We want to find, among 12 crystals that contain magnesium, one with an elastic constant C13 of 58.5 GPa, give or take 3.0 GPa. I calculate the elastic constant C13 with MACE-MPA-0 in MACE for one candidate after the other.

We already have the mean nearest-neighbour distance of each candidate from earlier calculations. I have listed them here:

```
candidate,mean nearest-neighbour distance (Å)
MgZn2GeO4 (P3m1),2.01
Sr2Mg3As2O2 (I4/mmm),2.46
MgSiO3 (R32),1.85
Mg2TiGeS6 (R3),2.38
Mg4CdS5 (R3m),2.48
LuMgNO (P4/mmm),2.22
MgTiNi2Bi2 (R3m),2.61
MgWN2 (P6_3/mmc),2.16
Mg2ZnCuO4 (P4mm),2.12
Mg3SiSe (P3m1),2.65
MgZnNiAu (P4/mmm),2.65
Mg4PbSb2P2 (P4/mmm),2.69
```

What helps here is that, for crystals that contain magnesium, earlier results show a larger mean nearest-neighbour distance mostly going with a lower elastic constant C13. I picked candidates on that basis.

The first candidate was Mg4CdS5, with an elastic constant C13 of 36.6 GPa.

Too low, so the search moved to a smaller mean nearest-neighbour distance. The next candidate, Mg2TiGeS6 with 2.38 Å, gave 34.3 GPa.

The result for Mg2TiGeS6 did not follow the rule of thumb and moved away from the target. The mean nearest-neighbour distance is clearly not the only thing that matters, so I kept going. Since the result is below the target, I moved to a smaller mean nearest-neighbour distance and took MgWN2 (2.16 Å), which gave 60.1 GPa.

That matches the target of 58.5 GPa within the tolerance, so this is the crystal I was looking for. It took three runs to find it.